Which value of the biaxial strain in the (0001) plane gives GaBPN (P3m1) the wanted basal-plane lattice thermal conductivity at 300 K

Using PBEsol in VASP, we searched for the biaxial strain in the (0001) plane at which GaBPN (P3m1) has a basal-plane lattice thermal conductivity at 300 K of 235 W/(m K), within 4 W/(m K). Only -3.6, -2.4, -1.2 and 0 % are available as settings for the runs.

We started at 0 %. This gives 160 W/(m K). An extreme setting was tried first. It gave a value that was too low, which left settings on one side only. The second run, with -1.2 %, gave 186 W/(m K). The linear estimate is -3.5 %. The nearest setting we can use is -3.6 %. It gives 233 W/(m K). This is within the tolerance, and the search ends.